This page records a search among 11 crystals that contain calcium for a minimum direct gap of 1.513 eV, within 0.200 eV. Each candidate is calculated in turn with PBE in SIESTA 5.4.2.

Values of formation energy, known for each candidate from previous calculations, are summarised in the following table.

| candidate | structure | formation energy (eV/atom) |
|---|---|---|
| Sr2CaMoO6 | I4/m | −2.80 |
| SrCaZrSnO6 | P4/mmm | −2.77 |
| CaLiAs | P-62m | −1.12 |
| Ca2ZnCdO4 | Cm | −2.10 |
| Ca2BiBr | P-6m2 | −1.31 |
| Ca2ZrTiO6 | P4/mmm | −3.19 |
| BaCaTi2O6 | P4/mmm | −3.23 |
| NaCa2Nb3O10 | P4/mmm | −2.79 |
| CaMgF4 | P4/mmm | −3.77 |
| SrCaTiO4 | I4mm | −3.19 |
| CaF2 | fluorite | −4.11 |

Earlier results for crystals that contain calcium show that those with a higher formation energy mostly have a smaller minimum direct gap. This was used to guide the choice of candidates. First, Ca2BiBr is tried, giving 0.317 eV. Since the value is too low, a lower formation energy is looked for. Ca2ZnCdO4 (−2.10 eV/atom) is chosen and gives 1.612 eV. Since the result lies within the tolerance of the target, the search among the crystals is ended here, after two runs.